**A target band gap among crystals that contain gallium**

We search 13 crystals that contain gallium for a band gap of 2.29 eV, within 0.20 eV, calculating one candidate after another with mBJ in VASP 6.6.1. The crystal structures were relaxed beforehand with PBEsol, a different method from the one used here. For all candidates the mean atomic mass is known in advance:

| candidate | structure | mean atomic mass (u) |
|---|---|---|
| GaIn3As2P2 | Pm | 78.25 |
| Ga3InN4 | P-43m | 47.50 |
| ScGa2InO6 | P-3m1 | 39.52 |
| Zn2Al3GaO8 | R-3m | 29.24 |
| AlGaO3 | R-3c | 28.94 |
| Sc2GaN3 | Cmc2_1 | 33.61 |
| ZnGaInSe4 | I-4 | 80.83 |
| GaAlSb2 | P-4m2 | 85.06 |
| AlGaIn2N4 | Pc | 47.80 |
| Ga2In2SbP3 | Cmm2 | 72.97 |
| Ga3In3Sb3AsP2 | Pm | 87.98 |
| AlGa3Sb4 | Pmm2 | 90.40 |
| Ga3InN4 | P3m1 | 47.50 |

Among crystals that contain gallium, a higher mean atomic mass has mostly gone with a smaller band gap in earlier results. That guides which candidate we try.

First up is GaAlSb2, which gives 1.06 eV.

Below the target, so a lower mean atomic mass is next: Ga2In2SbP3 with 72.97 u. Result: 0.83 eV.

That run for Ga2In2SbP3 moved away from the target. Mean atomic mass does not settle it by itself, and we carry on. Since that is too low, we choose Ga3InN4 (P-43m), with a lower mean atomic mass of 47.50 u, and obtain 2.11 eV.

That is close enough to 2.29 eV. This crystal is the answer, and the search took three runs.